The question addressed is at which shear strain between [001] and [100] the minimum optical phonon frequency of ZrSiO4 (I4_1/amd) comes to 166 cm⁻¹, within 1 cm⁻¹. It is answered with rigid-ion Morse calculations in LAMMPS. Only the settings 0, +1.12, +2.25 and +3.38 % are available for runs.

The initial calculation is performed at +3.38 % and yields 157 cm⁻¹. The first run was made at one end of the available settings, and its value was too low. Only settings on one side remain, so +1.12 % was run next. It gave 175 cm⁻¹. A linear estimate from the last two runs places the target at about +2.2 %. The run is made at +2.25 %, the nearest available setting, and gives 166 cm⁻¹. This lies within the tolerance of the target, and the search is stopped here.